At which share of Ni replaced by Co does the density of states near the Fermi level of Fe2Ni5 (Immm) come to 1.012 states/eV per atom, to within 0.004 states/eV per atom? Calculations with PW91 in SIESTA are used to answer this. All structures used here were previously relaxed with PBE. Calculations are available only at the following settings: 0, 4, 10 and 20 %.

The search begins at 4 %, where the result is 1.003 states/eV per atom. As the result falls short of the target and the direction of change is not yet known, a further run follows at 20 %, giving 0.917 states/eV per atom.

The change went the wrong way. The setting is therefore moved to the other side, to 0 %, where the result is 1.025 states/eV per atom. The search ends without a setting that satisfies the tolerance. The results for 0 % and 4 %, which are adjacent among the available settings, bracket the target of 1.012 states/eV per atom, yet both fall outside the tolerance. The nearest result is 1.003 states/eV per atom, at 4 %. A straight line between the two points meets the target at approximately 2.4 %.